**Setting the minimum optical phonon frequency of Rh3Si2 (P-3m1) by adjusting the biaxial strain in the (0001) plane**

Question: at which biaxial strain in the (0001) plane does the minimum optical phonon frequency of Rh3Si2 (P-3m1) reach 184.50 cm⁻¹, within 1.00 cm⁻¹? Calculations with PBEsol in the unnamed plane-wave code answer it. Runs are possible only at -2, -1, 0, +1 and +2 %.

A first run at +2 % yields 162.89 cm⁻¹.

The opening run took the outermost setting and fell short of the target. This leaves a single direction open. Moving to 0 % gives 175.36 cm⁻¹.

Drawing a straight line through the last two results puts the target near -1.5 %. The closest available setting is -1 %, which gives 180.34 cm⁻¹.

A straight line through the two latest runs hits the target at about -1.8 %. At -2 %, the nearest available setting, the result is 184.20 cm⁻¹.

The target, 184.50 cm⁻¹, is reached within tolerance, so the search ends here after four runs.

All runs described above, in the order they were made:

| strain (%) | min. optical phonon at Γ (cm⁻¹) |
|---|---|
| 2 | 162.89 |
| 0 | 175.36 |
| -1 | 180.34 |
| -2 | 184.20 |